# Selecting among crystals that contain arsenic by formation energy

Which of 11 crystals that contain arsenic has a formation energy of -0.294 eV/atom, within 0.008 eV/atom? We answer this by calculating the formation energy of one candidate after another with N12 in VASP.

Earlier calculations give the volume per atom for every candidate, as listed in the following table.

| candidate | volume per atom (Å³) |
|---|---|
| Zn2Sn2As3P (C2) | 24.3 |
| GaAs (zinc blende) | 22.5 |
| MgGeAs2 (I-42d) | 24.2 |
| Zn2Pb2As3P (C2) | 25.7 |
| As2SeO2 (I4/mmm) | 13.8 |
| Ga2In2AsP3 (Pmm2) | 23.0 |
| Zn2Si2As3P (C2) | 20.3 |
| AlGaInAs3 (P3m1) | 24.2 |
| GaAs (wurtzite) | 22.5 |
| ZnGeAs2 (I-42d) | 22.3 |
| Ga4SbAs3 (Cm) | 24.0 |

For crystals that contain arsenic, earlier results indicate that the formation energy is mostly higher where the volume per atom is larger. This trend guides the search. For ZnGeAs2, the first candidate, the formation energy comes out as -0.138 eV/atom. This is above the target, so a crystal with a smaller volume per atom is next: Zn2Si2As3P, with 20.3 Å³. It gives -0.197 eV/atom. Since the result exceeds the target, the next candidate has a smaller volume per atom. This is As2SeO2 (13.8 Å³), which gives -0.475 eV/atom. The search ended without a match. The results so far and the rule that guided the search place the wanted crystal at a volume per atom between 13.8 Å³ and 20.3 Å³, but none of the untried candidates falls in that range. The closest value came from Zn2Si2As3P, at -0.197 eV/atom.